Calculations with SevenNet-0+D3(BJ) in SevenNet 0.13.0 are used to locate the pressure at which Rb2SnBr6 (Fm-3m) has a lattice parameter a of 10.194 Å, within 0.030 Å. Calculations are available only at 0, 1, 2, 3 and 4 GPa.

Beginning at 0 GPa, the calculation returns 10.643 Å. It is known that pressure usually shortens the lattice parameters. Given a result that is too high, the search continued with 2 GPa, which gave 10.285 Å. This moved toward the target without reaching it. Continuing in the same direction to 3 GPa gives 10.180 Å. The result is close enough to 10.194 Å to lie within the tolerance, so the search stops here.